This search asks which of 9 crystals of space group P-3m1 reaches a Fermi velocity of 2.95 ×10⁵ m/s, within 0.20 ×10⁵ m/s. We use LDA in GPAW 26.7.0 and calculate one candidate at a time.

The table below lists the mean nearest-neighbour distance for each candidate, taken from earlier calculations.

| candidate | mean nearest-neighbour distance (Å) |
|---|---|
| HfMoC2 | 2.229 |
| LiTiS2 | 2.444 |
| TiMoN2 | 2.114 |
| GaAuTe2 | 2.852 |
| CrMoC2 | 2.068 |
| ZrMoN2 | 2.186 |
| HfMoN2 | 2.187 |
| ZnPtSb2 | 2.643 |
| InAuSn2 | 2.836 |

Our choice was guided by earlier results for crystals of space group P-3m1, which show that those with a larger mean nearest-neighbour distance mostly also have a higher Fermi velocity.

1. First we calculate GaAuTe2, which gives 7.73 ×10⁵ m/s.
2. That lies above the target, so we move to ZrMoN2, which has a smaller mean nearest-neighbour distance of 2.186 Å. The calculation gives 3.67 ×10⁵ m/s.
3. A linear estimate from the last two results points to a mean nearest-neighbour distance of roughly 2.068 Å. Among the crystals not yet calculated, CrMoC2 is nearest at 2.068 Å, and we obtain 3.09 ×10⁵ m/s.

This crystal is therefore the one we set out to find, with 2.95 ×10⁵ m/s as the target, and no further candidates needed checking.